### Finding the pressure that gives KLaZrTiO6 (P2/m) a target lattice parameter b

The aim is to find the pressure at which KLaZrTiO6 (P2/m) has a lattice parameter b of 4.0145 Å (tolerance 0.0010 Å). Calculations were run with r2SCAN in the unnamed code. The available settings are limited to 0, 1.5, 3, 4.5 and 6 GPa.

Run 1 is at 3 GPa and gives 4.0256 Å. It is known that pressure usually shortens the lattice parameters. As the value at this point was too high, 6 GPa was chosen next and returned 4.0111 Å. The target lies between the results at 3 GPa and 6 GPa, so 4.5 GPa, between the two, is tried next. It gives 4.0181 Å. No setting meets the target. The results for the neighbouring settings 4.5 GPa and 6 GPa lie either side of 4.0145 Å, but neither falls within the tolerance. The closer of the two is 6 GPa, at 4.0111 Å, and a straight line between them reaches 4.0145 Å at about 5.3 GPa.